## A search over the strain along [100] under uniaxial stress for a target Fermi velocity of LuGaIn2 (P4/mmm)

The question is this. At which strain along [100] under uniaxial stress does the Fermi velocity of LuGaIn2 (P4/mmm) reach 7.48 ×10⁵ m/s, within 0.01 ×10⁵ m/s? Calculations with WC in FLEUR MaX-R8.1 will answer it. The structures used here come from an earlier relaxation with PBEsol. The choice of setting is limited. A run can be made at -0.8, 0, +0.8 and +1.6 % only.

The search starts at 0 %, which gives 7.39 ×10⁵ m/s. This is too low. One run does not show which way to go. A second run is therefore made at +0.8 %. It gives 7.46 ×10⁵ m/s. The value approached the target without reaching it. We therefore go on to +1.6 %, which yields 7.48 ×10⁵ m/s. This lies within the tolerance of the target, so the search ends.